**Pressure needed for a chosen minimum direct gap in GaB5P2N4 (Amm2)**

We look for the pressure at which GaB5P2N4 (Amm2) has a minimum direct gap of 1.27 eV. A deviation of up to 0.03 eV is accepted. Each run is an HSE06@PBE calculation with GPAW. Structure relaxation was done separately, with PBE+D3(BJ). Only the settings 0, 1.5, 3 and 4.5 GPa are available for runs.

The first run, at 4.5 GPa, gives 1.02 eV. The opening run used one end of the settings. Its value is below what we want. Only the settings on one side can help now. With 3 GPa, the result is 1.16 eV. From a linear estimate, the target lies at about 1.8 GPa. We pick 1.5 GPa, the nearest available setting, and get 1.33 eV. No setting reaches the target of 1.27 eV. The results for 1.5 GPa and 3 GPa lie on either side of it. Neither is within the tolerance. The closest is 1.5 GPa, with 1.33 eV. A straight line between the two results reaches the target at about 2.0 GPa.